Step by step: setting the elastic constant C44 of HfB2 (P6/mmm) with the share of Hf replaced by Ta

Here we search for the share of Hf replaced by Ta that gives HfB2 (P6/mmm) an elastic constant C44 of 269.6 GPa, to within 3.0 GPa. The calculations are done with PBEsol, using VASP. The settings available to us are limited to 0, 25, 75 and 100 %, so the search has to stay within these values.

The first run, at 0 %, gives 278.7 GPa.

A value that is too high at an extreme setting narrows the search a good deal: only the settings on one side are left. Following this, we move on to 75 %. The calculation gives 246.6 GPa.

If we draw a straight line through the last two results, it meets the target at roughly 21 %. We take the closest available setting, 25 %, and get 271.4 GPa.

This is close enough to the target of 269.6 GPa, so the search ends after three runs.